Matching a target formation energy within a set of crystals of space group Cmmm

Among 12 crystals of space group Cmmm, we look for one whose formation energy comes to -0.55 eV/atom, with a tolerance of 0.10 eV/atom. We compute the formation energy candidate by candidate, using TM in VASP. For every candidate, the mean atomic mass is already known. The table shows these values.

| candidate | mean atomic mass (u) |
|---|---|
| Sr4WMoO8 | 54 |
| Zr4CN | 65 |
| LaWO4 | 64 |
| Ti4CN | 36 |
| Pb4TeSe3 | 149 |
| ScWO4 | 49 |
| ZrTaCo4Si4 | 62 |
| Zn2CdCo6Si3 | 57 |
| YSc2InN4 | 44 |
| Cu3Rh | 73 |
| NiCu3 | 62 |
| Hf4CN | 123 |

The choice follows a trend from earlier results. In crystals of space group Cmmm, the formation energy is mostly higher when the mean atomic mass is higher. We begin the search with Hf4CN. Its formation energy comes out as -1.04 eV/atom. This is below the target, so we pick a crystal with a higher mean atomic mass next: Pb4TeSe3, with a mean atomic mass of 149 u. It gives -0.51 eV/atom. That is close enough to -0.55 eV/atom, and the search ends with this crystal.